The task is to identify which of 11 crystals that contain gallium has a band gap of 1.470 eV within 0.100 eV. Candidates are calculated one after another with PBEsol, using SIESTA. Prior to these calculations, all structures had been relaxed with LDA.

Known values of the mean atomic mass are collected for every candidate in the table below.

| candidate | structure | mean atomic mass (u) |
|---|---|---|
| Ga3AlN4 | P3m1 | 36.5 |
| SrHfMn2Ga10 | Pmmm | 76.7 |
| GaAuTe2 | P3m1 | 130.5 |
| Ga7Pt3 | Im-3m | 107.3 |
| Al2GaInO6 | P-3m1 | 33.5 |
| Lu2ScGaO6 | P-6m2 | 56.1 |
| GaIn5N6 | P31m | 60.7 |
| AlGa2N3 | P3m1 | 34.7 |
| Sc2GaPO7 | Cm | 27.5 |
| GaP | wurtzite | 50.3 |
| Lu2AlGaO6 | P-6m2 | 54.3 |

For crystals that contain gallium, a higher mean atomic mass has been found in earlier results to go mostly with a smaller band gap, and the selection was guided accordingly.

A first calculation is performed for AlGa2N3 and yields a band gap of 2.682 eV. Since the value is too high, the search moves to a higher mean atomic mass. For GaIn5N6, with 60.7 u, 0.151 eV is obtained. A linear estimate from the two most recent results points to a mean atomic mass of about 47.2 u. The nearest remaining candidate is GaP, with 50.3 u, for which 1.415 eV is obtained. As this value lies within the tolerance of the target, the search among the crystals was concluded with this candidate.